## Adjustment of share of Cs replaced by Rb to set the entropy at 298 K of CsF (rock salt)

Problem: find the share of Cs replaced by Rb at which the entropy at 298 K of CsF (rock salt) reaches 43.6 J/(K·mol of atoms) within 0.4 J/(K·mol of atoms). The entropy at 298 K is calculated with PET-OMAD-S in UPET 0.3.1. Calculations are available only at the following settings: 0, 25, 50, 75 and 100 %.

Run 1: at 75 %, result 42.7 J/(K·mol of atoms). Since the result lies below the target and one run fixes no direction, a further run is made at 100 %. It yields 40.5 J/(K·mol of atoms). Wrong direction. Next run at 25 %, on the opposite side: 46.0 J/(K·mol of atoms). The linear estimate based on the last two runs is 58 %. At 50 %, the nearest setting available, the result is 44.6 J/(K·mol of atoms). Settings 50 % and 75 % are adjacent, and the target 43.6 J/(K·mol of atoms) falls between their results. Neither lies within the tolerance. Closest setting: 75 %, with 42.7 J/(K·mol of atoms). Estimated setting for the target, by linear interpolation: about 63 %.

The runs are summarized in the following table, in chronological order.

```
share replaced (%)  entropy at 298 K (J/(K·mol of atoms))
75                                                   42.7
100                                                  40.5
25                                                   46.0
50                                                   44.6
```